Matching a target volume per atom in W2MoN3 (P-6m2) by varying the biaxial strain in the (0001) plane

Which biaxial strain in the (0001) plane gives W2MoN3 (P-6m2) a volume per atom of 10.34 Å³, within 0.03 Å³? To find out, we ran PET-MAD-S 1.6 calculations in UPET 0.3.1 at several settings. We were able to run the calculations at -2, -1, 0, +1 and +2 %, and at no other settings.

We begin at 0 %, which yields 10.11 Å³. With the value too low, the choice of the next setting follows from the fact that stretching a crystal usually gives it more volume. Accordingly, +2 % is tried next, and it yields 10.36 Å³. Since this matches the target of 10.34 Å³ within the tolerance, no further runs are needed.